Calculations with PBE, run in Quantum ESPRESSO, are used to find the pressure that gives TiCoAs (half-Heusler) a minimum optical phonon frequency of 252.5 cm⁻¹ within 1.0 cm⁻¹. Only the settings 0, 2.5, 5 and 10 GPa are available for runs.

The first run, at 5 GPa, gives 259.8 cm⁻¹.

Too high. With one run only, the direction is unclear, and a second run at 2.5 GPa is made. It yields 253.1 cm⁻¹.

The target is 252.5 cm⁻¹, and this result falls within the tolerance. The search ends after two runs.